Calculations with PBE in GPAW 26.7.0 are used to find at which biaxial strain in the (001) plane the mean nearest-neighbour distance of SiSn2Pb (Pmm2) comes to 2.746 Å, within 0.002 Å. Runs are possible only at -1.5, -0.75, 0, +0.75 and +1.5 %.

A first calculation at 0 % yields 2.741 Å. The current result is too low. It is known that stretching a crystal usually moves its atoms apart. This points to +1.5 %, which gives 2.757 Å. A straight line through the last two runs reaches the target at about +0.47 %. The nearest available setting is +0.75 %. It gives 2.749 Å. The results for 0 % and +0.75 % lie on either side of 2.746 Å. The two settings are neighbours, and both results miss the tolerance. +0.75 % is the closest, with 2.749 Å. A straight line between the results reaches the target at roughly +0.47 %.